Which of 13 crystals of space group P-42m has an effective hole mass of 1.57 mₑ, within 0.05 mₑ? To answer this, I calculated the effective hole mass of one candidate after another with PBEsol in VASP. For reference, the candidates and their minimum direct gap, known from earlier calculations, are:

```
candidate  minimum direct gap (eV)
AlGaB2As4                    0.621
Cu8SO3                       0.683
Al2CdTe4                     1.516
Zn4TeSe2S                    0.999
ScGaB2N4                     2.488
YAl2GaN4                     2.515
B4SbAs2P                     0.833
Cd4Te2SeS                    0.419
Mg5Cd3S8                     2.293
ScAlB2N4                     2.635
Li8SO3                       2.636
Al2GaInN4                    1.890
Au8SO3                       0.417
```

I picked the next candidate using a trend seen in earlier results for crystals of space group P-42m, where those with a larger minimum direct gap mostly also have a larger effective hole mass. For the first candidate, Au8SO3, the calculation gives 0.25 mₑ. Since the result falls short of the target, the next candidate has a larger minimum direct gap. I took YAl2GaN4 (2.515 eV) and obtained 1.60 mₑ. That is within the tolerance of the target, and I stopped the search at this crystal.